### Band gap across crystals that contain beryllium: a search for a target value

The target is a band gap of 0.72 eV, with a tolerance of 0.10 eV. We compute candidates from 10 crystals that contain beryllium one after the other, using SCAN in VASP.

For each candidate, the volume per atom is known from earlier calculations. The table lists these values.

| candidate | structure | volume per atom (Å³) |
|---|---|---|
| Mg2BeCd2HgS6 | Pm | 22.260 |
| K2Be2SbAs | P-6m2 | 25.137 |
| BeSiN2 | I-42d | 8.293 |
| MgBe2As2 | P-3m1 | 15.780 |
| BeS2 | Cccm | 20.794 |
| Be2SeS | P-4m2 | 15.693 |
| BeSe | zinc blende | 17.115 |
| BeSO4 | I-4 | 11.524 |
| MgBeC4 | Cmmm | 11.204 |
| BeTe | NiAs type | 19.098 |

Among crystals that contain beryllium, a larger volume per atom has mostly gone together with a smaller band gap in earlier results, and the search makes use of this.

Candidate one is BeS2, which yields 1.49 eV. Too high. Next comes Mg2BeCd2HgS6, with a larger volume per atom of 22.260 Å³. We obtain 2.03 eV. The result for Mg2BeCd2HgS6 moves away from the target, against the rule of thumb. The volume per atom is not all that counts. We continue the search. Since the result is too high, we go to a larger volume per atom: K2Be2SbAs, at 25.137 Å³, gives 0.76 eV. The result lies within the tolerance. We take this crystal as the answer and end the search.